A target band gap among crystals of space group P6_3/mmc that contain oxygen

Using PBE in Quantum ESPRESSO 7.5, the band gap is calculated candidate by candidate until one of the 11 crystals of space group P6_3/mmc that contain oxygen comes within 0.080 eV of 1.699 eV. All structures were first relaxed with PBEsol, and these relaxed structures were used here. The mean atomic mass is already known for every candidate and is listed below.

| candidate | mean atomic mass (u) |
|---|---|
| LiNbO2 | 33 |
| GaCuO2 | 41 |
| ScInO3 | 42 |
| AgBiO2 | 87 |
| AlInO3 | 38 |
| InAgO2 | 64 |
| GaInO3 | 47 |
| AlAgO2 | 42 |
| LaScO3 | 46 |
| CoAgO2 | 50 |
| CuScO2 | 35 |

Guided by earlier results for crystals of space group P6_3/mmc that contain oxygen, the search assumes that a higher mean atomic mass mostly means a smaller band gap.

The first candidate is AlAgO2, and its band gap comes out as 1.608 eV.

Too low. The search turns to GaCuO2, whose mean atomic mass of 41 u is lower, and finds 0.978 eV.

This does not fit the rule of thumb: the result for GaCuO2 is further from the target, showing that mean atomic mass alone does not settle it. The search continues. Since the value is below the target, a candidate with a lower mean atomic mass is chosen: LiNbO2, at 33 u. Its result is 1.678 eV.

This is the crystal that was looked for, so the search ends here.